### Screening crystals of two elements for a target density of states near the Fermi level

The goal is a crystal with a density of states near the Fermi level of 0.31 states/eV per atom, within 0.01 states/eV per atom, from a pool of 8 crystals of two elements. Calculations with HSE03, run in VASP 6.6.1, check the candidates one by one. All geometries had first been relaxed with r2SCAN, a different method from the one used here.

What is known in advance is the mean atomic mass of each candidate, given in the following table.

<table>
<tr><th>candidate</th><th>mean atomic mass (u)</th></tr>
<tr><td>InTe (rock salt)</td><td>121.2</td></tr>
<tr><td>Hf2Ge (I4/mcm)</td><td>143.2</td></tr>
<tr><td>BP (WC type)</td><td>20.9</td></tr>
<tr><td>NbSi2 (I4/mmm)</td><td>49.7</td></tr>
<tr><td>Cr3Si (Pm-3n)</td><td>46.0</td></tr>
<tr><td>AlNi (R-3m)</td><td>42.8</td></tr>
<tr><td>BP (NiAs type)</td><td>20.9</td></tr>
<tr><td>PdTe (NiAs type)</td><td>117.0</td></tr>
</table>

Among crystals of two elements, a higher mean atomic mass has mostly gone with a higher density of states near the Fermi level in earlier results, and the search uses this to pick candidates.

1. First up is NbSi2, which gives 0.26 states/eV per atom.
2. The value is below the target, so the next choice is InTe, with a higher mean atomic mass of 121.2 u, and it gives 0.46 states/eV per atom.
3. The result is too high. Aiming lower, we pick a candidate with a lower mean atomic mass, namely PdTe with 117.0 u, and obtain 0.42 states/eV per atom.

With a target of 0.31 states/eV per atom, the search comes up empty. Judging by the results and the rule that shaped the search, a suitable crystal would need a mean atomic mass between 49.7 u and 117.0 u. Among the candidates not yet tried, none lies in that band. The nearest result remains that of NbSi2, at 0.26 states/eV per atom.